Let's find, for BiSbTe2S (Cm), the biaxial strain in the (100) plane at which the density is 7.025 g/cm³, allowing 0.010 g/cm³ either way. The calculations are done with PBE+D3(BJ) in VASP. Before guessing, remember that the setting can only be -1.6, -0.8, 0, +0.8 and +1.6 %, because those are the runs we are able to do.

Our first run is at 0 %, and it returns 6.924 g/cm³.

We are too low at this point. The physics helps here: stretching a crystal usually lowers its density. So we move to -1.6 %, and that gives 7.027 g/cm³.

So we are within the tolerance of the target and can stop here.

Between the runs, an interpolation puts exactly 7.025 g/cm³ at about -1.569 %.